**The substitution energy across zirconium-doped crystals that contain molybdenum and how to hit a target**

Using the unnamed code with PBEsol, we calculate the substitution energy of 9 zirconium-doped crystals that contain molybdenum one at a time until one comes within 0.03 eV of −0.24 eV.

For reference, the following table lists the distance to the site's neighbours of each candidate, taken from earlier calculations.

| candidate | crystal structure | defect | mean distance to neighbours (Å) |
|---|---|---|---|
| NbWMo | P3m1 | Zr-doped, cell of 27 atoms | 2.7898 |
| TaWMo | I4mm | Zr-doped, cell of 27 atoms | 2.9734 |
| MoSi2 | P6_222 | Zr-doped, cell of 27 atoms | 2.6676 |
| Ta5W4Mo | P4/mmm | Zr-doped, cell of 40 atoms | 2.8060 |
| MoP | WC type | Zr-doped, cell of 36 atoms | 2.5131 |
| Ti2WMoSi4 | Pmm2 | Zr-doped, cell of 32 atoms | 2.8150 |
| HfMoCN | P3m1 | Zr-doped, cell of 36 atoms | 2.3185 |
| WMo | Pmm2 | Zr-doped, cell of 32 atoms | 2.7695 |
| MoP2 | Cmc2_1 | Zr-doped, cell of 36 atoms | 2.5706 |

The choice is guided by earlier results for zirconium-doped crystals that contain molybdenum: those whose distance to the site's neighbours is larger mostly have a substitution energy that is higher.

Starting with Zr-doped Ti2WMoSi4, the calculation gives 0.47 eV. Too high, so a smaller distance to the site's neighbours is called for. The next choice is Zr-doped MoP, at 2.5131 Å, and it yields −0.72 eV. A straight line through the last two results puts the target at a distance to the site's neighbours of about 2.6349 Å. Of the remaining candidates, Zr-doped MoSi2 (2.6676 Å) comes closest, and it gives 0.16 eV. From a linear estimate based on the last two results, the target lies at a distance to the site's neighbours of about 2.5974 Å. Among those left, Zr-doped MoP2 is nearest (2.5706 Å) and gives −0.23 eV. This candidate meets the target. For Zr-doped MoP2 we obtain −0.23 eV, and the search ends after four runs.